We want to find the biaxial strain in the (001) plane at which Al3In2CuO8 (Cm) has a volume per atom of 11.58 Å³, give or take 0.02 Å³. The runs use PBE in the unnamed code. Only the following settings are available for runs: -1.6, -0.8, 0, +0.8 and +1.6 %.

We start at 0 % and get 11.41 Å³.

The current result is too low. It is known that stretching a crystal usually gives it more volume, so the search continues with +1.6 %. This gives 11.58 Å³. The result falls within the tolerance, which completes the search.